This entry tracks a search for the thickness of a film with (100) faces that brings the surface energy of HfO2 (P4_2/nmc) to 1.40 J/m², within 0.03 J/m², using PBE calculations in CP2K 2026.2. Calculations are available only at the following settings: 5.3, 8.9, 12.4 and 16 Å.

The first run, at 8.9 Å, gives 1.64 J/m².

That is too high, and one run alone does not show which way to move, so a second run was made at 16 Å. It gives 1.39 J/m².

That is close enough to the target of 1.40 J/m², and the search ends.